### Search over the biaxial strain in the (0001) plane for a target minimum direct gap of GaAlAs2 (P3m1)

Calculations with AM05 in VASP are used to find the biaxial strain in the (0001) plane at which GaAlAs2 (P3m1) has a minimum direct gap of 0.718 eV, to within 0.020 eV. No settings other than -2, -1, 0, +1 and +2 % were considered in the runs.

A first run at -1 % gives 0.830 eV. This is too high, and the direction of the required change is not known from one run, so a second run is made at 0 %. It gives 0.728 eV. This is within the tolerance, and the search is ended.